This search aimed to find the biaxial strain in the (001) plane that brings the mean nearest-neighbour distance of Sc2Al3Mo4C3 (Cmcm) to 2.2772 Å, within 0.0020 Å. All runs used PBE in GPAW 26.7.0. Calculations could be set up at -1.6, -0.8, 0, +0.8 and +1.6 % and at no other settings.

The search began at -1.6 %. The result was 2.2523 Å. Because stretching a crystal usually moves its atoms apart and the last result was too low, the next setting followed directly: 0 %. Its run gave 2.2695 Å. The last two runs, joined by a straight line, pointed to about +0.72 %. The next run was at +0.8 %, the nearest available setting, and gave 2.2779 Å. This was within the tolerance, so the search ended after three runs.